Which biaxial strain in the (001) plane gives Pt4Si3Ge (Pm) an in-plane stress of 6.4 GPa, within 0.7 GPa? Runs with PET-OMAD-S in UPET 0.3.1 settle this. The runs are restricted to -3, -1.5, +1.5 and +3 %, and no other settings are available.

A first calculation at -3 % yields -8.0 GPa. The value so far is too low. Since more stretching needs more tensile stress, the next setting to try is -1.5 %, which gives -4.0 GPa. A straight line through the two latest results meets the target near +2.4 %, so the next run is at +3 %: 6.5 GPa. That lies within the tolerance, and the search is complete after three runs.